**Finding the share of O replaced by S that gives ZnO (wurtzite) a set volume per atom**

The volume per atom of ZnO (wurtzite) depends on the share of O replaced by S. We look for the setting that gives 12.0 Å³, within 0.4 Å³. Each run uses HSE06 in the unnamed plane-wave code. The runs exist for 0, 12.5, 50, 75 and 100 %, and for no other settings.

Run one uses 75 % and yields 17.7 Å³. The value is too high. One run does not show which way to go, so we try 100 %. It gives 20.0 Å³. Fit a straight line to the last two points. It predicts the target at about 13 %. At 12.5 %, the nearest setting, we obtain 12.8 Å³. A straight line through the last two runs reaches the target at about 3 %. The nearest available setting is 0 %. It gives 11.9 Å³. That is close enough to 12.0 Å³, and we stop here after four runs.